To find the biaxial strain in the (0001) plane that gives MgH2O2 (P-3m1) a minimum direct gap of 4.58 eV (within 0.01 eV), I ran Quantum ESPRESSO with PBE+D3(BJ) at several settings. We can only run it at 0, +1, +2 and +3 %.

I started at +1 %. That gave 4.51 eV. The value was too low. With one point I didn't know the direction, so I tried 0 %. That gave 4.58 eV. This lies within the tolerance of the target. The search took two runs.